For In2Au (antifluorite), the biaxial strain in the (001) plane is sought at which the density amounts to 10.11 g/cm³, with a tolerance of 0.01 g/cm³. Calculations with PBEsol in the unnamed plane-wave code serve to find it. The settings open to calculation are restricted to -0.8, 0, +0.8 and +1.6 %.

A value of 9.98 g/cm³ results from the first run, at +1.6 %.

The value obtained so far is too low. Since stretching a crystal usually lowers its density, the next run is made at 0 %, which gives 10.11 g/cm³.

This is within the tolerance, and the search ends.